This search looks for a crystal with a net spin moment per atom of 0.49 μB, within 0.04 μB, among 10 crystals that contain ruthenium. Each candidate in turn gets an r2SCAN calculation in VASP. Before these calculations, we relax all crystal structures with PBEsol.

Earlier calculations give the density of states near the Fermi level of each candidate, as listed below.

```
candidate   structure  DOS within 0.2 eV of the Fermi level (states/eV per atom)
TaRuSn2O6       Fm-3m                                                        0.3
TiRuBi2O6      P4/mmm                                                        0.4
NiIrRuGe         P4mm                                                        0.5
TiTaCoRu         Pmmm                                                        0.5
LaFe2RuO6          R3                                                        0.4
Sr2ZrRuO6        C2/m                                                        0.3
LaGdRu4Si4       Cmmm                                                        0.5
Co5Ru            C2/m                                                        0.8
Co3IrRu          I4mm                                                        1.0
La2AlRuO6         R-3                                                        0.4
```

For crystals that contain ruthenium, earlier results indicate that the density of states near the Fermi level and the net spin moment per atom mostly rise together. The search therefore picks candidates by their density of states near the Fermi level.

A calculation on TiRuBi2O6 opens the search and returns 0.05 μB. Since the value is too low, the next choice is NiIrRuGe, with a higher density of states near the Fermi level of 0.5 states/eV per atom. The calculation returns 0.48 μB. That identifies the crystal in question, which ends the search after two runs.